Target elastic constant C44 in crystals that contain zirconium

Among 14 crystals that contain zirconium, the target is an elastic constant C44 of 50.64 GPa to within 5.00 GPa. Calculations use PET-MAD-S 1.6 in UPET 0.3.1 and treat one candidate at a time.

The table below lists the volume per atom of every candidate, taken from earlier calculations.

```
candidate          volume per atom (Å³)
Zr2HfMoF12 (R-3m)                17.962
KZrPBr2 (P-6m2)                  31.413
ZrVRu (P-62m)                    16.845
Zr2HfTi2N5 (R-3m)                11.026
K2ZrWO6 (P4/mmm)                 13.343
Zr2TaSiC4 (P3m1)                 14.293
ZrGe2N4 (R3m)                    11.269
MgZrN2 (P3m1)                    12.706
ZrCdN2 (P3m1)                    13.864
ZrHf5N6 (P-62m)                  11.598
K2ZrWS6 (P4/mmm)                 23.303
ZrHfCN (P3m1)                    12.364
K2ZrWSe6 (P4/mmm)                26.864
ZrHfW2C2 (P3m1)                  14.050
```

Earlier results for crystals that contain zirconium show that those with a larger volume per atom mostly have a lower elastic constant C44. This guides the choice of candidates.

For ZrHfCN, the first candidate, the elastic constant C44 comes out at 105.74 GPa. To bring the value down, Zr2HfMoF12 is chosen for its larger volume per atom of 17.962 Å³. It yields 77.92 GPa. The last two results, on a straight line, place the target near a volume per atom of 23.451 Å³. We take K2ZrWS6, the closest of the rest at 23.303 Å³, and obtain 28.20 GPa. No untried candidate has a volume per atom between 17.962 Å³ and 23.303 Å³, the range that the results and the search rule point to. The search therefore ends without a result after three runs. The closest computed value was K2ZrWS6's, 28.20 GPa.